The question is which of 10 crystals that contain calcium has a band gap of 4.7 eV, within 0.2 eV. The band gap is calculated with r2SCAN in the unnamed code, one candidate at a time. Earlier calculations give the volume per atom for every candidate. They are listed here.

| candidate | volume per atom (Å³) |
|---|---|
| Sr3CaO4 (Pm-3m) | 16.4 |
| CaCuP (P6_3/mmc) | 18.3 |
| CaLaAgTeO6 (F-43m) | 14.0 |
| CaCdBiF (P4/nmm) | 22.8 |
| SrCaNb2O6 (P4/mmm) | 13.0 |
| CaYMg4 (F-43m) | 27.0 |
| Ca2HfSnO6 (C2/m) | 12.7 |
| CaSb2O6 (P-31m) | 13.4 |
| CaCuGeSe3 (P-6) | 23.5 |
| CaTi2SnO6 (P4mm) | 12.7 |

Candidates are chosen with one trend in mind. In earlier results for crystals that contain calcium, those with a larger volume per atom mostly show a smaller band gap.

1. For CaCdBiF, the first candidate, the band gap is 0.6 eV.
2. The value is too low. The next crystal, Ca2HfSnO6, has a smaller volume per atom of 12.7 Å³. The result is 4.8 eV.

This crystal reaches 4.7 eV within the tolerance. The search stops here.